To find the strain along [100] under uniaxial stress giving In2Si2O7 (C2/m) a density of 4.91 g/cm³ (tolerance 0.01 g/cm³), a series of PBE+D3 calculations was carried out in CP2K 2026.2. The settings open to calculation are limited to -2.4, -1.2, 0, +1.2 and +2.4 %.

A first run at -1.2 % yields 4.89 g/cm³.

At this stage the result is too low. It is known that stretching a crystal usually lowers its density, so the search moved to -2.4 %, which gave 4.91 g/cm³. That is close enough to the target of 4.91 g/cm³, and the search stops after two runs.